Which of 9 crystals of space group Pmm2 that contain tellurium has a lattice parameter b of 13.8808 Å, within 0.0300 Å? The lattice parameter b is calculated for one candidate at a time with rev-vdW-DF2 in Quantum ESPRESSO. For all candidates the mean atomic mass is available in advance:

```
candidate    mean atomic mass (u)
NbReW2Te8                   139.0
NbW2MoTe8                   131.4
TiWMo2Te8                   120.4
W3MoTe2Se6                  114.7
VWMo2Te8                    120.6
Ta3MoTe2Se6                 114.0
ReW2MoTe8                   139.2
VMo3Te6S2                    97.4
Pt3MoTe2Se6                 117.5
```

For crystals of space group Pmm2 that contain tellurium, earlier calculations indicate that the lattice parameter b is mostly larger where the mean atomic mass is higher. The selection of candidates follows this trend.

Starting with Ta3MoTe2Se6, one obtains 13.3857 Å.

The value lies below the target, so VWMo2Te8, whose mean atomic mass of 120.6 u is higher, is calculated next, giving 13.8583 Å.

That result is within the tolerance, and this crystal is therefore the one sought.